My aim is a crystal among 13 crystals of space group I4_1/amd with a density of 6.0 g/cm³, give or take 0.2 g/cm³. I run SevenNet-0+D3(BJ) calculations in SevenNet 0.13.0 for one candidate after another.

For every candidate I already have the mean atomic mass, given in this table.

| candidate | mean atomic mass (u) |
|---|---|
| ScAlN2 | 25.0 |
| ScAsO4 | 30.6 |
| HfSiO4 | 45.1 |
| GeO2 | 34.9 |
| ZrO2 | 41.1 |
| TiO2 | 26.6 |
| SnO2 | 50.2 |
| LiBiO2 | 62.0 |
| MgZnO2 | 30.4 |
| NaLaS2 | 56.5 |
| BaCu2O2 | 59.3 |
| HfO2 | 70.2 |
| SiO2 | 20.0 |

For crystals of space group I4_1/amd, the density is mostly higher where the mean atomic mass is higher, according to earlier results. This guided my choice. First I calculated TiO2, and the density is 3.8 g/cm³. The value is too low. So the next pick is SnO2, whose mean atomic mass is higher, at 50.2 u. It gives 6.0 g/cm³. With this result, I have found the crystal I was looking for, after two runs.